Calculations with AM05 in SIESTA were used to establish at which pressure the lattice parameter a of Rb2HgF4 (I4/mmm) comes to 4.5290 Å, with a tolerance of 0.0030 Å. No settings other than 0, 0.5, 1, 1.5 and 2 GPa are accessible in the calculations.

The first run, at 0 GPa, gave 4.5658 Å. Because pressure usually shortens the lattice parameters, a result that is too high indicates on which side the next setting lies. 1 GPa was therefore run, giving 4.5282 Å. With 4.5282 Å at 1 GPa, the target is met, and the search ends after two runs. If exactly 4.5290 Å is required, interpolation between the runs gives a setting of about 0.979 GPa.